Which of 12 crystals that contain tellurium has a minimum direct gap of 3.462 eV, within 0.100 eV? Candidates are calculated one at a time, using LAK in VASP. Structure relaxation used a different method: PBEsol.

The table below gives the known mean atomic mass of each candidate.

```
candidate    structure  mean atomic mass (u)
Zn2CdHgTe4        P3m1                   119
LiBiTe2            R3m                   118
CdPbTeSe          P3m1                   132
NaLiTe            Pnma                    53
Bi2Sb2Te3S3         Cm                   114
BeTe          wurtzite                    68
LiInTe2            R3m                    94
CaTe         rock salt                    84
Cd5HgTe6          P3m1                   127
ZnCd2Te3        Cmc2_1                   112
Zn2TeSe          P-4m2                    84
Mg5TeS4           R-3m                    38
```

Among crystals that contain tellurium, a higher mean atomic mass mostly goes with a smaller minimum direct gap. Earlier results show this. The choice of candidate follows it.

Candidate one is Zn2CdHgTe4. Result: 0.912 eV.

The result falls short of the target. So the search moves to a lower mean atomic mass, picking NaLiTe (53 u). The result is 3.499 eV.

This crystal fits the requirement. No further candidates are needed.